Finding the strain along [110] under uniaxial stress that gives AlInCu2Te4 (I-4) the mean nearest-neighbour distance we want

We now use GPAW 26.7.0 and PBEsol to find out at what strain along [110] under uniaxial stress the mean nearest-neighbour distance of AlInCu2Te4 (I-4) comes to 2.5968 Å, allowing a tolerance of 0.0007 Å. You cannot pick any setting you like, though. A run can be carried out at -2.4, -1.2, 0, +1.2 and +2.4 % only.

We begin at -2.4 %, which gives 2.5834 Å. With the value currently too low, we can use the fact that stretching a crystal usually moves its atoms apart. This points us to 0 %, which gives 2.5924 Å. The last two runs define a straight line, which crosses the target near +1.2 %. The closest setting on offer is +1.2 %. It gives 2.5948 Å. A linear estimate from the last two runs points to about +2.2 %. The nearest setting we can use is +2.4 %, and it gives 2.5972 Å. That falls within the tolerance, and the search is complete.